This entry seeks, among 9 carbon-doped crystals, one with a change in volume per atom of −0.40 %, within 0.10 %. The change in volume per atom is calculated for one candidate at a time with PET-OMat-S+D3(BJ) in UPET 0.3.1. The table lists the distance to the site's neighbours for each candidate, known from earlier calculations.

| candidate | crystal structure | defect | mean distance to neighbours (Å) |
|---|---|---|---|
| Al2GaIn3N6 | Cm | C-doped, cell of 48 atoms | 2.0510 |
| As2S3 | C2/m | C-doped, cell of 30 atoms | 2.3567 |
| GaAlN2 | Cm | C-doped, cell of 24 atoms | 1.9424 |
| Si5GeN8 | R-3m | C-doped, cell of 28 atoms | 1.9143 |
| GaAl3N4 | P-43m | C-doped, cell of 32 atoms | 1.9303 |
| GaAs | zinc blende | C-doped, cell of 32 atoms | 2.0275 |
| BSb | zinc blende | C-doped, cell of 54 atoms | 2.2593 |
| OsAs2 | Pnnm | C-doped, cell of 24 atoms | 2.3258 |
| GaAlP2 | R3m | C-doped, +4.5% biaxial strain in the (0001) plane, cell of 28 atoms | 2.0779 |

For carbon-doped crystals, earlier results show that the change in volume per atom is mostly smaller where the distance to the site's neighbours is larger. This rule guides which candidate comes next.

1. C-doped Si5GeN8 comes first. Its change in volume per atom is 1.08 %.
2. Since the result exceeds the target, C-doped Al2GaIn3N6 follows, its distance to the site's neighbours being larger at 2.0510 Å. The result is 0.59 %.
3. Joining the two latest results by a straight line points to a distance to the site's neighbours of roughly 2.3272 Å. C-doped OsAs2, with 2.3258 Å, is nearest among those left and yields −1.43 %.
4. Since the result falls short of the target, C-doped BSb follows, its distance to the site's neighbours being smaller at 2.2593 Å. The result is −0.36 %.

Here the crystal that was looked for is found, and no further candidates are needed.